The goal is a band gap of 0.763 eV, within 0.007 eV, for Sc5GaN6 (C2/m), and the setting we vary is the biaxial strain in the (001) plane. All runs use r2SCAN in VASP 6.6.1. The settings open to us are 0, +1, +2 and +3 %, and no runs are possible in between.

At 0 %, the first calculation yields 0.850 eV. Since the extreme setting we began with gave a value that was too high, the search could only proceed in one direction. Running +1 % next gave 0.811 eV. A linear estimate based on the last two runs suggests about +2.2 %, so the next run is at +2 %, which comes out at 0.764 eV. With 0.764 eV at +2 %, the target of 0.763 eV is met, and the search ends after three runs.